# Setting share of Ga replaced by Al so that Ga2PN (Cm) has the wanted mean nearest-neighbour distance

This search concerns Ga2PN (Cm): which share of Ga replaced by Al gives a mean nearest-neighbour distance of 2.0263 Å, within 0.0010 Å? Each run is a PET-MAD-S 1.6 calculation in UPET 0.3.1. The settings available for the runs are 0, 37.5, 62.5, 87.5 and 100 %, and no others.

At 62.5 %, the first result is 2.0354 Å. Too high so far. To learn which way to move, we add a run at 100 %, which gives 2.0259 Å. This meets the target of 2.0263 Å within the tolerance. The search is complete.